At which pressure does the Grüneisen parameter of AlIr (CsCl type) reach 2.01, within 0.01? I ran PBEsol calculations in VASP to find out. The runs are limited to the following settings: 0, 2.5, 5 and 10 GPa.

Run 1 at 0 GPa comes out at 2.07.

The value from the first run is too high, and that run used the end setting of the range. So the only settings worth trying are on the opposite side. With 5 GPa the result is 2.01. That meets the target of 2.01 within the tolerance. The search is finished.